For GaAs (rock salt), the question is which isotropic strain brings the shortest interatomic distance to 2.611 Å within 0.020 Å. Calculations with r2SCAN in the unnamed plane-wave code were used to find out. The calculations were limited to the settings -3.98, 0, +2.67 and +5.47 %. Any answer therefore refers to one of these values rather than to a point in between.

The first run, at +2.67 %, gives 2.736 Å. It is known that stretching the lattice lengthens the bonds. As the result up to this point was too high, this pointed towards -3.98 %, which gave 2.559 Å.

The results at -3.98 % and +2.67 % are on either side of the target, so 0 % was chosen next. This gives 2.665 Å. No setting gave a result within the tolerance. The target of 2.611 Å lies between the results for -3.98 % and 0 %, which are neighbouring settings, but neither is close enough. The nearer of the two is -3.98 %, with 2.559 Å, and a straight line between the two results reaches the target at about -2.0 %.

For reference, every run is summarised in the following table in the order it was performed.

| strain (%) | shortest distance (Å) |
|---|---|
| 2.67 | 2.736 |
| -3.98 | 2.559 |
| 0 | 2.665 |